Target: a mean nearest-neighbour distance of 2.047 Å for HfTi4N5 (I4/m), within 0.003 Å. Calculations with r2SCAN in VASP 6.6.1 search over biaxial strain in the (100) plane. Runs can be made at -4.5, -3, -1.5 and 0 % and at no other settings.

Run one: 0 %, with 2.110 Å. The value so far is too high. Since stretching a crystal usually moves its atoms apart, the next run uses -3 %, which gives 2.074 Å. A straight line through the last two runs reaches the target at about -5.2 %. The nearest available setting, -4.5 %, gives 2.048 Å. This is within tolerance of the target, 2.047 Å, and the search ends after three runs.